**Search over biaxial strain in the (111) plane for a given density in MgZnAl4O8 (F-43m)**

For MgZnAl4O8 (F-43m), the biaxial strain in the (111) plane that gives a density of 4.16 g/cm³, within 0.01 g/cm³, is sought here with rigid-ion Morse in LAMMPS 22 Jul 2025. Calculations can be carried out only at the following settings: -0.75, 0, +0.75 and +1.5 %.

The search starts at +1.5 %, which gives 4.05 g/cm³. Physically, stretching a crystal usually lowers its density. The value so far being too low, the next run uses 0 % and produces 4.13 g/cm³. The last two runs, joined by a straight line, put the target near -0.56 %. -0.75 % is the closest available setting and gives 4.17 g/cm³. Here the result falls within the tolerance, which concludes the search.